# NaLaTi2O6 (P4/mmm) and strain along [110] under uniaxial stress: a step-by-step search for a wanted uniaxial stress

In this example we want to find the strain along [110] under uniaxial stress at which the uniaxial stress of NaLaTi2O6 (P4/mmm) comes to -4.24 GPa, within 0.40 GPa. We answer this with calculations using MACE-MPA-0 in MACE 0.3.16. Only -1.6, -0.8, +0.8 and +1.6 % are available as settings for the runs, and any answer must be chosen from among them.

At -0.8 %, the starting point of the search, the result is -2.01 GPa. Since the result so far is too high and since more stretching needs more tensile stress, the sensible next step is -1.6 %. Running it gives -4.04 GPa. The result lies within the tolerance, which means the search is finished. Reaching -4.24 GPa took two runs.